The aim here is to find the biaxial strain in the (110) plane at which Sc2AlN3 (I4/mmm) has a density of 4.265 g/cm³, to within 0.010 g/cm³. The runs were done with PBE in Quantum ESPRESSO 7.5. Bear in mind that we can only look at -2.4, -1.2, 0, +1.2 and +2.4 %, since those are the settings for which runs can be done here.

The first run, at 0 %, gives 4.135 g/cm³. The value so far is too low. Since stretching a crystal usually lowers its density, the next setting to try is -1.2 %, which gives 4.203 g/cm³. A straight-line estimate through the last two runs lands at about -2.3 %. Since -2.4 % is the nearest available setting, that was run next, giving 4.271 g/cm³. This is within the tolerance of the target, so the search stops here after three runs.